Here the task was to find, among 9 crystals of space group P4/mmm that contain iodine, a crystal with a density of 3.29 g/cm³ (tolerance 0.07 g/cm³). We worked through them one by one with PBE+D3(BJ) calculations in VASP. The mean atomic mass of every candidate was already known and was listed as follows.

```
candidate  mean atomic mass (u)
Na3HI2                       54
CuI2                        106
Rb3HI2                       85
MnI2                        103
CsPbICl2                    108
K3HI2                        62
Cs3HI2                      109
MgI2                         93
CsPbI2Cl                    126
```

Among crystals of space group P4/mmm that contain iodine, earlier results showed a higher mean atomic mass mostly going with a higher density, and that guided which candidate we picked.

We started with Rb3HI2, which gave 2.99 g/cm³.

It was too low, so we went for a crystal with a higher mean atomic mass. That was MgI2, at 93 u, and it came out at 3.26 g/cm³.

This was the crystal we wanted, so we stopped there.